Finding a crystal with a specified ionisation energy among films that contain gallium

We screen 16 films that contain gallium for an ionisation energy of 6.1 eV, with a tolerance of 0.1 eV. Each calculation uses HSE06@PBE in GPAW 26.7.0 and treats a single candidate. Structural relaxation preceded these calculations and used PBE. Earlier calculations give the band gap of each candidate, as listed below.

```
candidate            crystal structure                     film  band gap (eV)
Al5Ga3In2N10(11-20)                  –   8 Å, In at the surface            2.3
GaInS3(010)                         Cm                    7.6 Å            2.6
AlGa2As3(010)                     Imm2                   12.2 Å            1.6
Al3GaO6(100)                         –  12 Å, Ga at the surface            5.3
Ga6As5P(010)                        Cm                   18.2 Å            1.5
Ga2InN3(100)                    Cmc2_1                    5.0 Å            2.1
GaIn2N3(100)                    Cmc2_1                   15.6 Å            1.2
AlGaB2N4(11-20)                   P3m1                    7.2 Å            3.3
GaAlP2(11-20)                      R3m                    5.8 Å            1.2
Ga2S3(11-20)                      R-3c                   12.4 Å            2.1
AlGa5P6(010)                        Cm                   11.7 Å            1.8
GaAlSb2(11-20)                     R3m                   13.2 Å            1.2
Al2GaSb3(010)                     Imm2                   13.2 Å            1.1
Al4Ga2As3P3(100)                     –    8 Å, P at the surface            1.9
Li2AlGaO4(010)                    C2/m                    4.3 Å            3.6
GaAs(11-20)                   wurtzite                    6.1 Å            1.5
```

Earlier results for films that contain gallium show that a larger band gap mostly goes with a higher ionisation energy. This trend guides the choice of candidates.

We start with AlGa2As3(010), which gives 5.5 eV. The value lies below the target, so we move to a larger band gap. Al5Ga3In2N10(11-20) has 2.3 eV and gives 6.0 eV. The target, 6.1 eV, is thus met by this crystal. In total the search took two runs.